Using MACE at the MACE-MPA-0 level, I search 12 crystals of space group I4/m that contain oxygen for a shear modulus of 23.73 GPa, with a tolerance of 3.00 GPa, calculating one candidate at a time.

From earlier calculations, I have the following values of formation energy for the candidates.

```
candidate  formation energy (eV/atom)
Na4RuO4                        −1.388
Ba4CaO5                        −2.633
Zr4HfO10                       −3.494
Ba2NbSnO6                      −2.598
Mg4ZnO5                        −2.560
Mg4CuO5                        −2.358
Mg4CdO5                        −2.438
Na4RhO4                        −1.311
Na4PtO4                        −1.300
Ba4PbO5                        −2.304
ZnCd4O5                        −1.185
Ba4SrO5                        −2.632
```

I guide the selection by a trend seen in earlier results for crystals of space group I4/m that contain oxygen: a higher formation energy mostly comes with a lower shear modulus.

I begin with Zr4HfO10 and find a shear modulus of 85.74 GPa. Too high. A crystal with a higher formation energy comes next, namely Ba4PbO5 at −2.304 eV/atom, which gives 34.09 GPa. With the result above the target, I move to Na4RuO4, whose formation energy of −1.388 eV/atom is higher. The calculation gives 25.01 GPa. This crystal is the one sought, as its value is close enough to 23.73 GPa to meet the tolerance.